Here we search 8 crystals of space group I4/mmm that contain indium for a Fermi velocity of 5.67 ×10⁵ m/s. The tolerance is 0.40 ×10⁵ m/s. We calculate one candidate after the other with PBEsol in Quantum ESPRESSO.

From earlier calculations, each candidate has a known mean nearest-neighbour distance. The table collects them.

| candidate | mean nearest-neighbour distance (Å) |
|---|---|
| In2Hg | 3.16 |
| Cr2In | 2.51 |
| TiIn2 | 2.93 |
| InNi3 | 2.57 |
| In | 3.28 |
| InHg2 | 3.14 |
| Na3In | 3.42 |
| InAu2 | 2.82 |

Among crystals of space group I4/mmm that contain indium, a larger mean nearest-neighbour distance mostly goes with a higher Fermi velocity, according to earlier results. That helps us pick the next candidate. The first candidate is InNi3. Its Fermi velocity comes out as 2.38 ×10⁵ m/s. We are below the target. So we look for a larger mean nearest-neighbour distance. TiIn2, at 2.93 Å, gives 3.80 ×10⁵ m/s. Using a straight line through the last two results, we aim for a mean nearest-neighbour distance near 3.40 Å. The best match left is Na3In, at 3.42 Å. It gives 5.80 ×10⁵ m/s. It meets the target within the tolerance. We have found our crystal.